## A target elastic constant C13 among crystals that contain gallium

Search among 11 crystals that contain gallium for one with an elastic constant C13 of 32 GPa, with a tolerance of 4 GPa. The elastic constant C13 of each candidate is calculated in turn, with PBEsol in VASP.

Earlier calculations already give the formation energy of every candidate, listed below.

```
candidate           formation energy (eV/atom)
Li2MgGa (P6_3/mmc)                      -0.157
Ga3CuP2Te2 (P-4m2)                      -0.283
Al2GaIn2As5 (R3m)                       -0.289
GaAlN2 (R3m)                            -1.055
AlGa4As4P (I-4m2)                       -0.348
Ga2Te5 (I4/m)                           -0.212
Al2GaAs2P (P3m1)                        -0.433
Sc3Ga2InN6 (P3m1)                       -1.051
Al4Ga2As5P (P3m1)                       -0.403
ScAl2GaN4 (R3m)                         -1.208
GaInBi2O6 (P-6m2)                       -1.467
```

Guiding the choice: in earlier results for crystals that contain gallium, those with a higher formation energy mostly had a lower elastic constant C13. The search starts with Ga2Te5, whose elastic constant C13 comes out at 10 GPa. Too low. Next is Al2GaAs2P, which has a lower formation energy (-0.433 eV/atom), giving 39 GPa. The linear estimate from the last two results is a formation energy of about -0.380 eV/atom. Of the crystals left, Al4Ga2As5P, at -0.403 eV/atom, is nearest, and it gives 35 GPa. Found it. This crystal meets the tolerance after three runs.